**Screening of films with (11-20) faces for a target surface energy**

Target: a surface energy of 0.900 J/m², within 0.100 J/m², among 13 films with (11-20) faces. Each candidate is calculated in turn with r2SCAN in VASP.

Values of mean nearest-neighbour distance from earlier calculations are given for each candidate in the table below.

| candidate | crystal structure | film | mean nearest-neighbour distance (Å) |
|---|---|---|---|
| CuRhO2(11-20) | R-3m | 4.6 Å | 1.8580 |
| HfTaC2(11-20) | R-3m | 9.6 Å | 2.1650 |
| PbS(11-20) | P6_3mc | 8.2 Å | 2.6798 |
| SnPb4Te3S2(11-20) | R-3m | 4.4 Å | 2.8537 |
| NbN(11-20) | WC type | 8.8 Å | 2.1552 |
| Zn2HgTe3(11-20) | P3m1 | 6.6 Å | 2.6372 |
| ZnCd4Te5(11-20) | R3m | 6.8 Å | 2.7383 |
| CdSnAs2(11-20) | R-3m | 8.0 Å | 2.7018 |
| Pb2TeS(11-20) | R-3m | 8.9 Å | 2.8221 |
| AlP(11-20) | wurtzite | 11.6 Å | 2.3317 |
| MgCdTe2(11-20) | R3m | 4.6 Å | 2.7367 |
| AlInAs2(11-20) | P3m1 | 12.4 Å | 2.4887 |
| HfSiC2(11-20) | R3m | 4.9 Å | 1.9213 |

Among films with (11-20) faces, a larger mean nearest-neighbour distance has mostly gone with a lower surface energy in earlier results. The choice is guided by this.

1. A first calculation, for NbN(11-20), gives 3.198 J/m².
2. Since the last value exceeds the target, a candidate with a larger mean nearest-neighbour distance is chosen. Pb2TeS(11-20) (2.8221 Å) gives 0.264 J/m².
3. Linear estimate: a mean nearest-neighbour distance of about 2.6775 Å. Nearest remaining candidate: PbS(11-20), at 2.6798 Å. Result: 0.321 J/m².
4. Too low. Next comes AlInAs2(11-20), whose mean nearest-neighbour distance is smaller (2.4887 Å). Result: 0.581 J/m².
5. A straight line through the last two results puts the target at a mean nearest-neighbour distance of about 2.2542 Å. Of those left, AlP(11-20) comes nearest (2.3317 Å) and gives 0.949 J/m².

The target of 0.900 J/m² is met by this crystal. The search is complete after five runs.